Calculations with PBE in the unnamed plane-wave code tell us at which pressure the shortest interatomic distance of LiH (rock salt) equals 1.897 Å within 0.007 Å. The available runs use -2, 0, 0.3, 0.7 and 7.5 GPa, and nothing lies in between.

We start at 0 GPa and obtain 2.004 Å. At this point the value is too high. The next run uses 0.7 GPa, because pressure usually brings the atoms closer together, and it gives 1.991 Å. A linear estimate from the last two runs puts the target near 5.76 GPa. We run the nearest available setting, 7.5 GPa, and obtain 1.900 Å. With this value inside the tolerance, no further run is needed.

The next table sums up the runs in the order in which the text describes them.

```
pressure (GPa)	shortest distance (Å)
0	2.004
0.7	1.991
7.5	1.900
```